Among 11 point defects in crystals that contain carbon, we look for one with a change in volume per atom of -1.596 %, to within 0.100 %. Candidates are calculated one after another with HSEsol in the unnamed code. Table: distance to the site's neighbours for each candidate, taken from earlier calculations.

```json
[
  {"candidate": "Sc4C3", "crystal structure": "I-43d", "defect": "Sb-doped, cell of 28 atoms", "mean distance to neighbours (Å)": 2.173},
  {"candidate": "Nb2AlMo2C3", "crystal structure": "P6_3/mmc", "defect": "25% W", "mean distance to neighbours (Å)": 2.067},
  {"candidate": "NbWSi2C4", "crystal structure": "P3m1", "defect": "B-doped, cell of 32 atoms", "mean distance to neighbours (Å)": 2.085},
  {"candidate": "CuBC4N4", "crystal structure": "P-43m", "defect": "Al-doped, cell of 40 atoms", "mean distance to neighbours (Å)": 1.826},
  {"candidate": "Zr5C3N2", "crystal structure": "R-3m", "defect": "Ti-doped, cell of 30 atoms", "mean distance to neighbours (Å)": 2.236},
  {"candidate": "Ga2Mo2C", "crystal structure": "P6_3/mmc", "defect": "6.25% V", "mean distance to neighbours (Å)": 1.998},
  {"candidate": "TiC", "crystal structure": "rock salt", "defect": "Nb-doped, cell of 54 atoms", "mean distance to neighbours (Å)": 2.164},
  {"candidate": "ZrHf2C2", "crystal structure": "R-3m", "defect": "N-doped, cell of 35 atoms", "mean distance to neighbours (Å)": 2.282},
  {"candidate": "SiC", "crystal structure": "R3m", "defect": "3.12% Se", "mean distance to neighbours (Å)": 2.297},
  {"candidate": "Ti2AlC", "crystal structure": "P6_3/mmc", "defect": "25% Sn", "mean distance to neighbours (Å)": 2.983},
  {"candidate": "Ta2GaC", "crystal structure": "P6_3/mmc", "defect": "V-doped, cell of 32 atoms", "mean distance to neighbours (Å)": 2.049}
]
```

Earlier results hold a useful trend for point defects in crystals that contain carbon. Their changes in volume per atom mostly rise with their distances to the site's neighbours, so a larger distance to the site's neighbours points to a larger change in volume per atom, and this guides the choice. First comes SiC with 3.12% Se, whose change in volume per atom is 2.195 %. This is too high, so the next candidate has a smaller distance to the site's neighbours: Al-doped CuBC4N4, at 1.826 Å. It gives -1.609 %. Al-doped CuBC4N4 reaches the target, at -1.609 %, after two runs in total.